Among 11 sheets that contain lead, one with an ionisation energy of 5.60 eV is wanted, to within 0.09 eV. The ionisation energy is obtained for each candidate in turn with PBEsol, using GPAW 26.7.0. For each candidate, the band gap is already known from previous calculations and is tabulated below.

| candidate | band gap (eV) |
|---|---|
| Pb4Se3S | 1.2 |
| PbPSe3 | 1.4 |
| SnPbO2 | 2.6 |
| PbSb2Te4 | 0.7 |
| CdPbBr4 | 2.9 |
| PbBi2Te4 | 1.0 |
| Pb4SeS3 | 1.4 |
| Mg2PbBr6 | 3.3 |
| PbPTe3 | 1.0 |
| PbPS3 | 2.1 |
| Pb4S3O | 0.8 |

Earlier results for sheets that contain lead show that those with a larger band gap mostly have a higher ionisation energy. This trend, which holds for sheets that contain lead, guides the choice of candidates.

The first calculation, for Mg2PbBr6, yields 6.74 eV.

Too high, so the search moves to a smaller band gap. PbPS3, at 2.1 eV, yields 6.01 eV.

The result is above the target, which points to a crystal with a smaller band gap. PbPSe3, whose band gap is 1.4 eV, gives 5.56 eV.

Being within the tolerance, this crystal satisfies the search, and no further candidates are examined.